## Locating the biaxial strain in the (0001) plane at which AlGaIn2O6 (R3) attains a given mean nearest-neighbour distance

Using PBE in ABINIT 10.8.3, we determined the biaxial strain in the (0001) plane required for the mean nearest-neighbour distance of AlGaIn2O6 (R3) to equal 1.965 Å within 0.001 Å. Runs are available at -3, -2, -1 and 0 % and at no other settings.

An initial calculation at 0 % returned 1.975 Å. It is known that stretching a crystal usually moves its atoms apart. With the current value too high, the search moved to −1 %, where the result was 1.965 Å. With this value inside the tolerance, the search was concluded.